This search asks which pressure gives Pb5Te2SeS2 (I4mm) a band gap of 0.73 eV, with a tolerance of 0.01 eV. The answer comes from a series of calculations with HSE06 in VASP. For these calculations we started from crystal structures that had been relaxed with r2SCAN. Only 0, 0.5, 1, 1.5 and 2 GPa are available as settings for the runs, and any answer must be chosen from among them.

We begin with a first run at 0 GPa, which gives 0.92 eV. Since the first run sat at the edge of the available settings and its value was too high, all remaining candidates lie on one side. Of these, 1 GPa comes next, and it gives 0.80 eV. If we draw a straight line through the two most recent results, it meets the target near 1.58 GPa. We therefore run at 1.5 GPa, the closest available setting, and get 0.73 eV. That result is close enough to the target, 0.73 eV, and the search ends after three runs.